We look for a crystal among 10 films with (11-20) faces whose surface energy is 0.686 J/m², within 0.080 J/m². The surface energy is calculated with PET-OMAD-S, using UPET 0.3.1, for one candidate after the other. From earlier calculations, the candidates have the following values of mean nearest-neighbour distance.

\begin{tabular}{lrrr}
\hline
candidate & crystal structure & film & mean nearest-neighbour distance (Å) \\
\hline
Ta2CN(11-20) & P3m1 & 9.7 Å & 2.017 \\
In3SbP2(11-20) & P3m1 & 6.5 Å & 2.584 \\
Zr2Hf2CN3(11-20) & R3m & 8.1 Å & 2.163 \\
Si3GeSnC3(11-20) & P3m1 & 8.3 Å & 1.951 \\
Ga2SbP(11-20) & R3m & 6.1 Å & 2.415 \\
GaAlAs2(11-20) & R3m & 12.1 Å & 2.441 \\
Al3InN4(11-20) & P3m1 & 4.8 Å & 1.866 \\
NbN(11-20) & NiAs type & 4.4 Å & 2.033 \\
Al2Ga3As5(11-20) & R3m & 8.1 Å & 2.438 \\
CdHgS2(11-20) & R3m & 8.3 Å & 2.468 \\
\hline
\end{tabular}

We can narrow the search with a trend seen in earlier results for films with (11-20) faces: those with a larger mean nearest-neighbour distance mostly have a lower surface energy.

1. A first calculation for In3SbP2(11-20) gives 0.547 J/m².
2. Too low. The next choice is GaAlAs2(11-20), with a smaller mean nearest-neighbour distance of 2.441 Å, and it yields 0.712 J/m².

With a result this close to 0.686 J/m², this crystal is the answer, found after two runs.